# Worked example: choosing among crystals that contain vanadium by density

We want to find, among 10 crystals that contain vanadium, a crystal with a density of 4.296 g/cm³, allowing 0.300 g/cm³ either way. The density is calculated one candidate after another with r2SCAN in GPAW. For each candidate we already know the mean atomic mass, as shown in the following table.

<table>
<tr><th>candidate</th><th>mean atomic mass (u)</th></tr>
<tr><td>Ta5VN6 (P-6)</td><td>86.64</td></tr>
<tr><td>NbV2B6 (R-3m)</td><td>28.85</td></tr>
<tr><td>VWN2 (Imm2)</td><td>65.70</td></tr>
<tr><td>VMoN2 (P-3m1)</td><td>43.73</td></tr>
<tr><td>NbV2CN2 (Pm)</td><td>39.14</td></tr>
<tr><td>VMoSi3Ge (Amm2)</td><td>50.63</td></tr>
<tr><td>YVS4 (I4_1/amd)</td><td>44.68</td></tr>
<tr><td>HfTiV2Si4 (Pm)</td><td>55.07</td></tr>
<tr><td>HfTi2V2Si3 (Pmmm)</td><td>57.55</td></tr>
<tr><td>V2Mn2O7 (C2/m)</td><td>29.43</td></tr>
</table>

Earlier results give a useful hint here. For crystals that contain vanadium, a higher mean atomic mass mostly goes together with a higher density, so we can use the mean atomic mass of each candidate to guide the choice.

1. First we calculate YVS4 and obtain a density of 3.078 g/cm³.
2. That falls short, so we pick a candidate with a higher mean atomic mass, namely HfTiV2Si4 (55.07 u), which yields 6.271 g/cm³.
3. From a linear estimate through the last two results, the target should lie at a mean atomic mass near 48.64 u. Of the candidates still open, VMoSi3Ge at 50.63 u is nearest. It gives 6.223 g/cm³.

We now check whether any candidate remains worth computing. The results collected so far, interpreted through the rule that guided the search, indicate that the wanted crystal has a mean atomic mass between 44.68 u and 50.63 u. Among the untried candidates there is none with a mean atomic mass in that range, so the search for 4.296 g/cm³ ends here after three runs. The closest value we reached was 3.078 g/cm³, belonging to YVS4.